The aim was a volume per atom of 21.28 Å³ for CuSbS2 (Pnma), with a tolerance of 0.04 Å³, reached by varying the strain along [100] under uniaxial stress. All runs were done in the unnamed plane-wave code at the r2SCAN level. Runs were available for -1.5, 0, +1.5 and +3 %, and only for these.

The run at 0 % came first and yielded 20.99 Å³.
It is known that stretching a crystal usually gives it more volume. With the value too low, +3 % was chosen next and gave 21.37 Å³.
Since the results at 0 % and +3 % bracketed the target, the next run was at +1.5 %, which lies between them. The result was 21.18 Å³.
Between the neighbouring settings +1.5 % and +3 %, the results bracketed the target of 21.28 Å³, yet neither lay within the tolerance. The nearer of the two was +3 %, at 21.37 Å³. Interpolating in a straight line gave about +2.3 % for the target.